It is to be determined which of 9 crystals that contain platinum reaches a shear modulus of 69.35 GPa, with a tolerance of 2.00 GPa. The calculations are run one candidate at a time in UPET, with PET-OMAD-S. For reference, volume per atom is listed below for all candidates, taken from calculations made earlier.

```
candidate,volume per atom (Å³)
PtIrMo6 (Pm-3),15.14
PtPb (NiAs type),21.96
PtSn2 (fluorite),22.35
TaPtSi (Pnma),14.91
Pt2SnBi (P-6m2),21.30
LuPtSb (half-Heusler),22.46
Pt4As7N (R3),16.93
Pt2Sn2SeS7 (Cm),22.17
ScPt (CsCl type),17.30
```

Earlier results for crystals that contain platinum show that those with a larger volume per atom mostly have a lower shear modulus. This was used to guide the choice of candidates. For Pt2SnBi, the first candidate, a shear modulus of 37.38 GPa is calculated. The result is below the target. ScPt, whose volume per atom is smaller (17.30 Å³), is calculated next, and 40.79 GPa is obtained. Since the value is too low, a smaller volume per atom is looked for. TaPtSi (14.91 Å³) is chosen and gives 69.42 GPa. With this, the sought crystal is found, and no further candidates were calculated.